The question is which of 10 crystals of space group Pnnm has a density of 5.93 g/cm³, within 0.20 g/cm³. We calculate the density one candidate at a time with PBEsol in VASP. Here is the known mean atomic mass for every candidate.

```
candidate  mean atomic mass (u)
PbS2                      90.44
SnO2                      50.24
WS2                       82.65
FeS2                      39.99
CrN2                      26.67
MgH2                       8.77
Al2O3                     20.39
FeAs2                     68.56
FeB4                      19.82
CdO2                      48.14
```

Within crystals of space group Pnnm, the density is mostly higher when the mean atomic mass is higher, based on earlier results. We lean on that here. First up is FeAs2, with a density of 7.74 g/cm³. The result is above target, so a lower mean atomic mass is called for. CdO2 has 48.14 u and comes out at 6.07 g/cm³. So this is the one, and the search ends here.